Here is how I searched 13 crystals that contain fluorine for an effective electron mass of 0.296 mₑ, to within 0.050 mₑ. Each candidate was calculated separately with PBE in the unnamed plane-wave code. From earlier calculations, the band gap of each candidate is already known:

| candidate | band gap (eV) |
|---|---|
| InOF (Fddd) | 1.32 |
| GeSn3F8 (C2) | 3.44 |
| Li2SnF6 (P-31m) | 5.06 |
| La2AsClF2 (P4mm) | 0.34 |
| SrCa2F6 (I4/mmm) | 6.91 |
| Rb4BrClF2 (P4/m) | 3.66 |
| AsF3 (Fm-3m) | 2.26 |
| KScF4 (I-4m2) | 6.13 |
| SrMnF4 (I4/mcm) | 1.86 |
| Rb2ClF (P4/mbm) | 4.39 |
| MnZnF4 (P4/mmm) | 1.26 |
| SrPb2F6 (I4/mmm) | 4.45 |
| Cs6TeSF2 (Fm-3m) | 1.87 |

From what we already know about crystals that contain fluorine, a larger effective electron mass usually comes with a larger band gap. That guided the next pick.

For KScF4, my first calculation, I got 2.388 mₑ.

The result exceeded the target, and a candidate with a smaller band gap was chosen, La2AsClF2 at 0.34 eV. This gave 0.247 mₑ.

So this is the crystal I was looking for, and I stopped after two runs.